So, for CaTiO3 (I4/mcm): which strain along [100] under uniaxial stress brings its band gap to 3.929 eV, to within 0.005 eV? We'll work it out with G0W0@r2SCAN, using VASP. Before any of this, the crystal structures were relaxed using HSE06. Keep in mind that the choices are 0, +0.8, +1.6 and +2.4 %. We can't do a run at any other setting.

At +2.4 %, the result is 3.860 eV. Too low on the first try, and that was at the end of the range, so there is nothing further in that direction. We go to +1.6 %, which comes out at 3.893 eV.

A linear estimate based on the last two runs says about +0.73 %. The nearest setting we have is +0.8 %, giving 3.929 eV. So +0.8 % is the answer, with 3.929 eV. That took three runs.